Goal: find the biaxial strain in the (0001) plane that brings the volume per atom of HgCdTe2 (P3m1) to 35.857 Å³, give or take 0.090 Å³. Method: PET-OMat-S+D3(BJ), code: UPET. Only -2, -1, 0, +1 and +2 % are available as settings for a run.

We start at 0 % and get 34.946 Å³.

Our last value was too low, and since stretching a crystal usually gives it more volume, we know where to look next. The run at +2 % gives 35.840 Å³. This is close enough to the target of 35.857 Å³, and the search stops after two runs.